A screen of crystals of space group Imm2 for a target Young's modulus

The question here is which of 10 crystals of space group Imm2 has a Young's modulus of 50.23 GPa to within 7.00 GPa. We calculate the Young's modulus candidate by candidate with SevenNet-l3i5, using SevenNet.

We start from the mean nearest-neighbour distance values of the candidates, which earlier calculations have already provided.

<table>
<tr><th>candidate</th><th>mean nearest-neighbour distance (Å)</th></tr>
<tr><td>CoNiCu</td><td>2.47</td></tr>
<tr><td>Al3As2P</td><td>2.41</td></tr>
<tr><td>Al2Ga3As2P3</td><td>2.40</td></tr>
<tr><td>In5Ni6Pd</td><td>2.57</td></tr>
<tr><td>SrCaHf2O6</td><td>2.15</td></tr>
<tr><td>Ca3Al2GaSb</td><td>2.87</td></tr>
<tr><td>MgSc2ZnAl2O8</td><td>1.98</td></tr>
<tr><td>CoNiPtSi6</td><td>2.34</td></tr>
<tr><td>Ag2Au6Sn</td><td>2.94</td></tr>
<tr><td>Al5AsP4</td><td>2.38</td></tr>
</table>

Earlier work on crystals of space group Imm2 shows that their mean nearest-neighbour distance and Young's modulus mostly move in opposite directions: a larger mean nearest-neighbour distance tends to mean a lower Young's modulus. This informs our choice.

For MgSc2ZnAl2O8, the first candidate, we obtain 200.83 GPa. Since the value is too high, the next candidate should have a larger mean nearest-neighbour distance. We chose In5Ni6Pd, with 2.57 Å, and found 99.93 GPa. A linear estimate from the two latest results points to a mean nearest-neighbour distance around 2.86 Å, and Ca3Al2GaSb (2.87 Å) is the nearest candidate still left. It gives 46.40 GPa. This is within the tolerance of the target value, so this crystal is the one we were looking for, found after three runs.